### The formation energy across crystals of three elements and the search for a target value

Using r2SCAN in GPAW 26.7.0, we calculate the formation energy of 11 crystals of three elements one by one until a value of −2.906 eV/atom, within 0.040 eV/atom, is found. For all candidates, the mean atomic mass is known in advance, as given in the following table.

| candidate | mean atomic mass (u) |
|---|---|
| Al6As5P (P3m1) | 47 |
| Be5HgTe6 (Cm) | 84 |
| ZnCd3S4 (Pm) | 66 |
| Cd2HgTe3 (Pm) | 135 |
| K2WBr6 (Fm-3m) | 82 |
| CuBiBr4 (R-3m) | 99 |
| Na2HgSn (F-43m) | 91 |
| CsAu2Cl3 (Cmcm) | 106 |
| Pt2AsN3 (P2_1) | 85 |
| Al2In3Sb5 (Imm2) | 101 |
| TiVO4 (Pnc2) | 27 |

For crystals of three elements, earlier results indicate that the formation energy is mostly higher when the mean atomic mass is higher. The search makes use of this.

We start with Pt2AsN3, which gives 0.360 eV/atom.

The result lies above the target. Moving to a lower mean atomic mass, we calculate TiVO4 (mean atomic mass 27 u) and find −2.909 eV/atom.

No further crystals need to be examined, since this one meets the target within the tolerance.